Here the search runs over 9 crystals that contain ruthenium. The aim is a degree of spin polarisation near the Fermi level of 22 %, within 3 %, and each candidate is calculated separately with SCAN in VASP. Before these calculations were made, the structures were relaxed with PBEsol, a different method. What we know in advance is the mean atomic mass of each candidate, shown in the table below.

```
candidate          mean atomic mass (u)
MnRu2Si (Heusler)                    71
Fe2RuBiO6 (R3)                       52
NaRu3Si2 (P6/mmm)                    64
Fe2PtRu (P4/mmm)                    102
Fe2NiRu (P4/mmm)                     68
CrRuAs2 (Pmc2_1)                     76
HgRu4Pb (P-6m2)                     135
CoRu3Si2Ge2 (Pm)                     70
La2AlRuO6 (Fm-3m)                    50
```

In earlier results for crystals that contain ruthenium, the crystals whose mean atomic mass is higher mostly have a degree of spin polarisation near the Fermi level that is lower. This trend guides the choice. For La2AlRuO6, the first candidate, the calculation gives a degree of spin polarisation near the Fermi level of 98 %. Since the value is too high, the next candidate is Fe2PtRu, with a higher mean atomic mass of 102 u. Its result is 21 %. This crystal is therefore the one we were looking for.